## Finding the biaxial strain in the (0001) plane that gives NaAlO2 (R-3m) the minimum direct gap we want

We run Quantum ESPRESSO 7.5 with PBEsol on NaAlO2 (R-3m) and change the biaxial strain in the (0001) plane until the minimum direct gap lands on 4.55 eV, within 0.03 eV. The geometry comes from another method: we relax each crystal structure with PBE before computing anything else. The settings we can actually compute are -2.4, -1.2, 0, +1.2 and +2.4 %, and that is the full list.

We start at 0 % and get 4.69 eV.

We're above the target, but with a single run we can't tell which direction helps. So we run at +2.4 % and get 4.41 eV.

A straight line through our last two results says about +1.2 %. We pick +1.2 %, the setting nearest to it, and get 4.56 eV.

That falls inside the tolerance around the target, and we are done after three runs.

Let's put every run in one table, in the order we made them.

```
strain (%)  minimum direct gap (eV)
0                              4.69
2.4                            4.41
1.2                            4.56
```